# Search for a target longitudinal speed of sound among crystals that contain palladium

This section searches 12 crystals that contain palladium for one whose longitudinal speed of sound is 4.29 km/s, within 0.07 km/s. Each candidate is calculated separately with SevenNet-0 in SevenNet. The table below lists the mean nearest-neighbour distance of each candidate as obtained in earlier calculations.

```
candidate      structure  mean nearest-neighbour distance (Å)
Ti2TaPd3Si2Ge         Pm                               2.5386
Cu2AuPd6Sn3         Pmmm                               2.7711
Pd3Sb4              C2/m                               2.7485
CuAgPdSn              Pm                               2.7571
MnNi5PdPt           Pmmm                               2.5090
Co3Pd3Si2Ge          P-6                               2.3762
Ni3Pd               Pmmm                               2.4793
FePd           NiAs type                               2.6608
Pd2SiGe           Pmn2_1                               2.4890
Ni2PdPt             Pmmm                               2.6330
NiAu2Pd3Sn2         Pmm2                               2.7949
Fe3Co2Pd           P-3m1                               2.4149
```

Among crystals that contain palladium, earlier calculations indicate that those with a larger mean nearest-neighbour distance generally have a lower longitudinal speed of sound, and the selection was made on this basis.

The first candidate is Ni2PdPt, with a calculated longitudinal speed of sound of 4.81 km/s. Since the result is too high, Pd3Sb4 is chosen next for its larger mean nearest-neighbour distance of 2.7485 Å. Its calculated value is 3.38 km/s. From the last two results, a linear estimate gives a mean nearest-neighbour distance of roughly 2.6750 Å. The nearest remaining candidate, FePd (NiAs type), has 2.6608 Å and gives 4.47 km/s. Within the set of candidates, the search produced no match. According to the results and the rule governing the search, a mean nearest-neighbour distance between 2.6608 Å and 2.7485 Å would be required. No untried candidate has a value in this interval. The result closest to it was 4.47 km/s, for FePd (NiAs type).